# Screening crystals that contain fluorine for a chosen volume per atom

I looked for a crystal among 8 crystals that contain fluorine whose volume per atom is 17.435 Å³ to within 0.700 Å³, computing one at a time with rSCAN in GPAW 26.7.0. For all candidates the mean atomic mass is known already:

| candidate | structure | mean atomic mass (u) |
|---|---|---|
| LiScF4 | R-3m | 21.31 |
| YF3 | ReO3 type | 36.48 |
| KF | rock salt | 29.05 |
| Cs2ClF | P4/mbm | 80.07 |
| RbZnF3 | cubic perovskite | 41.57 |
| Cs2BrF | P4/mbm | 91.18 |
| BaF2 | fluorite | 58.44 |
| KPdF3 | cubic perovskite | 40.50 |

For crystals that contain fluorine, previous calculations show mean atomic mass and volume per atom mostly rising together: a higher mean atomic mass, a larger volume per atom. The choice follows from that.

First up: YF3, giving 20.433 Å³. Above the target. A lower mean atomic mass is tried with KF (29.05 u), which gives 18.495 Å³. A straight line through the last two results puts the target at a mean atomic mass of about 24.99 u. Closest among those left is LiScF4 (21.31 u), which gives 10.998 Å³. Short answer: no hit. If the results so far and the search rule hold, the wanted crystal should have its mean atomic mass between 21.31 u and 29.05 u, and the untried candidates all lie outside that range. Closest result: KF with 18.495 Å³.